**Setting the biaxial strain in the (100) plane for a target bulk modulus in B3PN2 (I-4m2)**

At which biaxial strain in the (100) plane does the bulk modulus of B3PN2 (I-4m2) reach 264.32 GPa, to within 4.00 GPa? Calculations with PBEsol in Quantum ESPRESSO answer the question. The available runs cover -2, -1, 0, +1 and +2 % and nothing in between.

At 0 %, the first calculation yields 274.54 GPa.

The value is above the target. One point gives no direction, so we try -1 % next and get 291.63 GPa.

A linear estimate from the last two results points to about +0.6 %. We run the nearest available setting, +1 %, and get 256.45 GPa.

No setting reaches the target of 264.32 GPa. It lies between the results for the neighbouring settings 0 % and +1 %, but neither is within the tolerance. The closer of the two is +1 %, with 256.45 GPa, and a straight line between the two results meets the target at about +0.6 %.

Here are all the runs from this search, in the order they were carried out.

| strain (%) | bulk modulus (GPa) |
|---|---|
| 0 | 274.54 |
| -1 | 291.63 |
| 1 | 256.45 |